Using r2SCAN in VASP 6.6.1, we searched for the share of Ti replaced by Nb at which the lattice parameter b of TiSi2 (Fddd) equalled 8.2406 Å within 0.0010 Å. Only 0, 8.33, 12.5 and 25 % were open to calculation, so the answer had to be chosen from among these values.

Starting at 0 %, we found 8.2373 Å.

With the first run at the end of the available range and its result too low, every remaining candidate lay on one side. We took 8.33 % next and obtained 8.2410 Å.

The value was within the tolerance of the target, which ended the search.

An interpolation between the runs placed the exact value of 8.2406 Å at about 7.43 %.